The question was at which biaxial strain in the (0001) plane the band gap of Li3P (P6_3/mmc) comes to 0.60 eV, within 0.01 eV. We answered it with PBEsol+D3 calculations in GPAW. The calculations are limited to -2, -1, 0, +1 and +2 %.

The initial run at -2 % resulted in 0.42 eV. Starting at the limit of the range, the first run gave too low a value. The remaining settings all lie on one side of it. Of these, -1 % comes next. Its run gives 0.49 eV. The last two runs define a straight line that meets the target at roughly +0.6 %. The nearest setting we could use was +1 %, and it gave 0.60 eV. This run, at +1 %, gave 0.60 eV and met the target. In total, the search took three runs.